At which share of O replaced by S does the lattice parameter a of ZnO (rock salt) reach 4.4768 Å, within 0.0400 Å? We answer this with PET-OMAD-S calculations in UPET. Only the settings 0, 25, 75 and 100 % are available for runs.

The first run, at 100 %, gives 5.0181 Å. The first result, taken at an end of the range, was too high. This leaves only one direction open. Running with 75 % gives 4.8658 Å. Fitting a straight line to the last two results puts the target near 11 %. The run at 0 %, the nearest setting, gives 4.2674 Å. The linear estimate from the last two runs is about 26 %. We use the closest setting, 25 %, and get 4.4920 Å. The value is close enough to the target, so the search ends after four runs.